Target for SiGe9 (I-4m2): a mean nearest-neighbour distance of 2.4153 Å, within 0.0020 Å. I vary the biaxial strain in the (001) plane and calculate each setting with PBEsol in VASP 6.6.1. My calculations are restricted to -2.4, -1.2, 0, +1.2 and +2.4 %, so the answer has to come from those runs.

I start at 0 %, which gives 2.4393 Å. Stretching a crystal usually moves its atoms apart. With the current value too high, that points me to -2.4 %, and the run there gives 2.4151 Å. Close enough to 2.4153 Å. I stop the search after two runs.